At which strain along [11-20] under uniaxial stress does the density of ZrHfN2 (P-3m1) attain 10.44 g/cm³, within a tolerance of 0.01 g/cm³? This question is addressed by r2SCAN calculations in VASP 6.6.1. The available runs are restricted to settings of -1.5, -0.75, 0, +0.75 and +1.5 %.

We begin at +1.5 %, which gives 10.39 g/cm³.
The current value is too low. As stretching a crystal usually lowers its density, the appropriate next setting is 0 %, for which the calculation returned 10.49 g/cm³.
A linear estimate from the last two runs gives about +0.75 %. The nearest setting that can be used is +0.75 %, yielding 10.44 g/cm³.
The result agrees with the target of 10.44 g/cm³ within the tolerance, which concludes the search.